Calculations with Tersoff in LAMMPS 22 Jul 2025 are used to determine the biaxial strain in the (100) plane at which SiGe (Pmma) reaches a volume per atom of 20.67 Å³, allowing a deviation of 0.05 Å³. Calculations are available only at -3, -2, -1 and 0 %, so the answer can be given only in terms of these settings.

A first calculation at -1 % gives a value of 20.97 Å³. The present value is too high. Given that stretching a crystal usually gives it more volume, the appropriate step is towards -3 %, and the run at that setting returned 20.36 Å³.

A linear estimate based on the last two runs puts the target near -2.0 %. Since the closest setting available is -2 %, the run is made there, with a result of 20.66 Å³. With this value inside the tolerance, the search is complete, having taken three runs in total.

The complete sequence of runs set out above is given in the table below, from the first calculation to the last.

| strain (%) | volume per atom (Å³) |
|---|---|
| -1 | 20.97 |
| -3 | 20.36 |
| -2 | 20.66 |